## Finding a crystal with a chosen minimum direct gap among crystals that contain selenium

This search looks among 12 crystals that contain selenium for one whose minimum direct gap is 4.77 eV within 0.07 eV, calculating candidates one by one with HSE06@PBE in GPAW. The calculations start from structures that had already been relaxed with r2SCAN. The following table collects the mean atomic mass, which is known in advance for all candidates.

| candidate | structure | mean atomic mass (u) |
|---|---|---|
| GePbSb2TeSe4 | Cm | 107 |
| Rb2SeBr6 | Fm-3m | 81 |
| SnSe2O6 | Pa-3 | 41 |
| Zn3TeSeS | P3m1 | 72 |
| In2Se3 | P6_1 | 93 |
| Zn2SeS | Cm | 60 |
| LaTlSe2 | R-3m | 125 |
| Zn3SeS2 | Cm | 57 |
| KSe3Br | R3m | 71 |
| Cd6TeSe3S2 | Pm | 92 |
| Cd4SeS3 | P-43m | 78 |
| Zn3CdTeSeS2 | Cm | 72 |

The choice of candidates was guided by earlier results for crystals that contain selenium, in which a higher mean atomic mass mostly came with a smaller minimum direct gap.

Starting with Cd6TeSe3S2, the calculated minimum direct gap is 1.08 eV.

The value falls short of the target, so the next candidate has a lower mean atomic mass. This is SnSe2O6, with 41 u, and it gives 4.73 eV.

Since this result lies within the tolerance, the crystal is the one sought, and no further candidates were needed.